**Substitution energy among gold-doped crystals**

Among 12 gold-doped crystals, one with a substitution energy of 4.796 eV, within 0.200 eV, was sought. Candidates were calculated one after another with PBEsol, using VASP 6.6.1. The following table lists the distance to the site's neighbours of every candidate, as obtained in earlier calculations.

\begin{tabular}{lrrr}
\hline
candidate & crystal structure & defect & mean distance to neighbours (Å) \\
\hline
Mg2ZnO3 & P-3m1 & Au-doped, cell of 24 atoms & 2.3014 \\
Al2Cu & P-3m1 & Au-doped, +2\% biaxial strain in the (0001) plane, cell of 27 atoms & 2.7774 \\
AlCu & NiAs type & Au-doped, cell of 36 atoms & 2.7239 \\
NiF2 & P4\_2/mnm & Au-doped, cell of 24 atoms & 2.2071 \\
LaZnAgAs2 & P3m1 & Au-doped, cell of 30 atoms & 2.6135 \\
Al6Co & I4/mmm & Au-doped, cell of 35 atoms & 2.6056 \\
TiOs & CsCl type & Au-doped, cell of 32 atoms & 2.7037 \\
ZrCuSi2 & P4/nmm & Au-doped, cell of 32 atoms & 2.5703 \\
Mg2SiGeO6 & R3 & Au-doped, cell of 40 atoms & 2.2639 \\
NiPt & P4/mmm & Au-doped, cell of 32 atoms & 2.6566 \\
PtIrMo6 & Pm-3 & Au-doped, cell of 32 atoms & 2.7892 \\
NiO & R-3m & Au-doped, cell of 28 atoms & 2.3433 \\
\hline
\end{tabular}

The choice of candidates followed earlier results for gold-doped crystals, in which a larger distance to the site's neighbours mostly came with a lower substitution energy.

1. The search began with Au-doped Al2Cu, which gave -0.585 eV.
2. A candidate with a smaller distance to the site's neighbours was needed because the result was too low. Au-doped Mg2ZnO3, with 2.3014 Å, gave 4.716 eV.

The target was reached by Au-doped Mg2ZnO3, at 4.716 eV.